A wanted band gap among crystals of three elements: search notes

I go through 11 crystals of three elements one by one, calculating the band gap with PBE0@PBE in GPAW, until one is within 0.30 eV of 2.96 eV. Structure relaxation was done earlier, with r2SCAN.

The candidates with their known mean atomic mass:

| candidate | structure | mean atomic mass (u) |
|---|---|---|
| SiCO4 | P2_1 | 17.35 |
| Al3GaP4 | Pm | 34.32 |
| NaSbF6 | Fm-3m | 32.34 |
| Zr3HfO8 | P1 | 48.35 |
| Tl3AsSe3 | R3m | 132.14 |
| K4ZnAs2 | R-3m | 53.09 |
| CsRbBr2 | P4/mmm | 94.55 |
| K2SnCl6 | P4/mnc | 45.51 |
| Al3As2P | Imm2 | 43.63 |
| Al3SbAs2 | I-4m2 | 58.76 |
| Mg5Te3Se2 | C2/m | 66.23 |

In earlier results for crystals of three elements, mean atomic masses and band gaps mostly move in opposite directions, a higher mean atomic mass with a smaller band gap. That guides which candidate I try.

I begin with K4ZnAs2 and get 2.00 eV.

The result is too low. Next is Al3As2P, with a mean atomic mass of 43.63 u, which is lower. It gives 2.73 eV.

That is within tolerance: Al3As2P gives 2.73 eV. Total: two runs.